This search finds the pressure that brings the lattice parameter c of TiFe2BiO6 (R3) to 14.35 Å, with a tolerance of 0.03 Å. All runs were done with PBE in VASP. Only the settings 0, 3, 6, 9 and 12 GPa can be used here, so any value in between has to be judged from these runs.

We start at 12 GPa. This gives 13.71 Å. The current value is too low, and pressure usually shortens the lattice parameters. This points to 9 GPa as the next setting. The run gives 13.88 Å. A straight line through the last two runs reaches the target at about 0.7 GPa. The nearest available setting is 0 GPa, which gives 14.36 Å. That result is close enough to the target, and the search ends.